This search concerns Zr (hcp): which pressure brings its mean nearest-neighbour distance to 3.118 Å, within 0.002 Å? Each run is a calculation with PET-OMAD-S in UPET. Runs may be made at 0, 1.5, 3 and 4.5 GPa. No other settings are possible.

The initial run at 1.5 GPa gives a value of 3.133 Å. It is known that pressure usually brings the atoms closer together. With the current value too high, this points to 3 GPa as the next setting, which gives 3.119 Å. The target is 3.118 Å, and this result falls within the tolerance. The search ends after two runs.